# C (diamond): biaxial strain in the (001) plane required for a target density

For C (diamond), the biaxial strain in the (001) plane giving a density of 3.56 g/cm³ within 0.01 g/cm³ is sought by calculation (PBE, VASP). Available settings for the runs: -1.5, -1, -0.5 and 0 %. No other values can be run.

The first calculation, at 0 %, yields 3.50 g/cm³. Value too low at this point. Because stretching a crystal usually lowers its density, the correction points toward -0.5 %. Run at -0.5 %: 3.53 g/cm³. Straight-line estimate: -1.00 %. Next run at the nearest available setting, -1 %. Result 3.56 g/cm³. The target was 3.56 g/cm³, and this result is within tolerance. Done.